The aim is to find the biaxial strain in the (111) plane at which WS3 (ReO3 type) has a volume per atom of 25.178 Å³ (within 0.040 Å³), using PET-OMAD-S calculations carried out with UPET. Only the settings -2.4, -1.2, 0, +1.2 and +2.4 % were accessible in the calculations.

The search begins at 0 %, where the result is 24.981 Å³. The value obtained so far is too low. Since stretching a crystal usually gives it more volume, the next run uses +2.4 %, which gives 25.328 Å³. Joining the last two runs by a straight line gives an estimate of about +1.4 %, and the closest setting that can be used, +1.2 %, gives 25.154 Å³. That is close enough to 25.178 Å³, and the search concludes after three runs.

The table below collects every run from the preceding text, in the order of execution.

| strain (%) | volume per atom (Å³) |
|---|---|
| 0 | 24.981 |
| 2.4 | 25.328 |
| 1.2 | 25.154 |